Which of 8 crystals of space group P6_3/mmc has a minimum direct gap of 1.62 eV, within 0.20 eV? The minimum direct gap is calculated with LDA in ABINIT, one candidate at a time. The geometries come from an earlier relaxation with r2SCAN.

The candidates and their known mean atomic masses:

| candidate | mean atomic mass (u) |
|---|---|
| NaS | 27.5 |
| InTlS2 | 95.8 |
| SiO2 | 20.0 |
| YN | 51.5 |
| C | 12.0 |
| ScN | 29.5 |
| ScTlS2 | 78.4 |
| BaO | 76.7 |

The choice is guided by earlier results for crystals of space group P6_3/mmc: where the mean atomic mass is higher, the minimum direct gap is mostly smaller. The first candidate is C. Its minimum direct gap comes out at 4.96 eV. Too high. Next comes BaO, with a higher mean atomic mass of 76.7 u, giving 2.05 eV. A straight line through the last two results puts the target at a mean atomic mass of about 86.3 u. Of those left, ScTlS2 comes nearest (78.4 u) and gives 1.55 eV. This is the crystal the search was for, and no further candidate is checked.